### On the biaxial strain in the (0001) plane at which Y2Sc2Al3N7 (R-3m) attains a set density

The search concerns Y2Sc2Al3N7 (R-3m): which biaxial strain in the (0001) plane gives a density of 4.60 g/cm³, within 0.01 g/cm³? It is carried out with PET-OMat-S in UPET. Runs can be performed at the following settings only: 0, +1.2, +2.4 and +3.6 %.

A first run at +1.2 % gives 4.69 g/cm³. So far the result is too high. It is known that stretching a crystal usually lowers its density. The next setting was therefore +3.6 %, which gave 4.51 g/cm³. A straight line through the last two runs reaches the target at about +2.4 %. The nearest available setting, +2.4 %, gives 4.60 g/cm³. The target of 4.60 g/cm³ is met within the tolerance. The search is complete after three runs.